**Pressure required for a given minimum direct gap of AlAs (zinc blende)**

For AlAs (zinc blende), the pressure was sought at which the minimum direct gap equals 2.21 eV to within 0.02 eV, using VASP 6.6.1 with PBEsol. Calculations are available only at 0, 1, 2 and 3 GPa.

An initial calculation at 0 GPa resulted in 1.90 eV. A value that was too low was obtained with the first run, which used an extreme setting. Settings on one side only are left to be tried. 2 GPa was run next and yielded 2.10 eV.

A straight line through the last two runs reaches the target at about 3.1 GPa. The nearest available setting, 3 GPa, gave 2.20 eV. The target of 2.21 eV is thereby met within the tolerance, and the search was stopped.